### Mean nearest-neighbour distance of Sb4Te3Se3 (P2/m) as a function of share of Te replaced by S

This search determines the share of Te replaced by S that gives Sb4Te3Se3 (P2/m) a mean nearest-neighbour distance of 2.7375 Å within 0.0080 Å. Each run is an LDA calculation in CP2K. Results can be obtained for 0, 33.3, 66.7 and 100 %, and for no setting in between or beyond.

A first run at 66.7 % yields 2.7649 Å.

Since the result is too high and the direction of change is unknown from one point, a run at 100 % is added. It yields 2.7374 Å.

This meets the target within the tolerance. The search ends after two runs.

From interpolation between the calculated points, 2.7375 Å corresponds to roughly 99.9 %.